We want to find the biaxial strain in the (100) plane at which PbZrO3 (Amm2) has a strain normal to the plane of -0.962 %, give or take 0.200 %. To do so, we run calculations with PET-MAD-S 1.6 in UPET 0.3.1. The calculations can only be carried out at a fixed set of settings, namely -3, -1.5, +1.5 and +3 %.

We begin at +3 %, which gives -2.016 %. The value so far is too low. Since a crystal that is stretched in a plane usually gets thinner across it, the next setting to try is -1.5 %, on the side this points to. It gives 1.004 %. A linear estimate from the last two runs puts the target near +1.4 %. The nearest setting we can use is +1.5 %, and it yields -1.013 %. This result is within the tolerance, which brings the search to an end.